This search looks for a Young's modulus of 39.32 GPa, within 2.00 GPa, among 13 crystals that contain iodine. Each candidate is calculated in turn with PBEsol in VASP. Known values of the mean nearest-neighbour distance, from earlier calculations, are listed for each candidate in the table.

\begin{tabular}{lrr}
\hline
candidate & structure & mean nearest-neighbour distance (Å) \\
\hline
SrLi4Se2I2 & P4/mmm & 2.68 \\
Cd4P6ICl & C2 & 2.42 \\
Ca6As2PI3 & C2/m & 2.97 \\
CuAuI2 & R3m & 2.61 \\
CsAg2I3 & Cmcm & 2.98 \\
Zn6P3IBr2 & P31m & 2.37 \\
Cs2Cd2I5Br & I4/mmm & 3.12 \\
CsRbAg4I6 & Amm2 & 2.97 \\
Cu2IBr & P-4m2 & 2.48 \\
Ca2BiI & P3m1 & 3.11 \\
Ag5I2Cl3 & Immm & 2.76 \\
KLi3I4 & Pm-3m & 3.15 \\
SrIF & P6\_3/mmc & 2.78 \\
\hline
\end{tabular}

Earlier results for crystals that contain iodine show that a larger mean nearest-neighbour distance mostly goes with a lower Young's modulus. This trend guides the choice of candidates.

We start with CsAg2I3, which gives 13.90 GPa.

Since the value is below the target, we try CuAuI2, with a smaller mean nearest-neighbour distance of 2.61 Å. This gives 26.95 GPa.

The value lies below the target, so we move to a smaller mean nearest-neighbour distance. Cd4P6ICl has 2.42 Å and gives 65.78 GPa.

The last two results define a straight line. It meets the target at a mean nearest-neighbour distance of roughly 2.55 Å. We take Cu2IBr (2.48 Å), the nearest candidate left, and obtain 40.15 GPa.

The search is complete after four runs, as this crystal meets the target within the tolerance.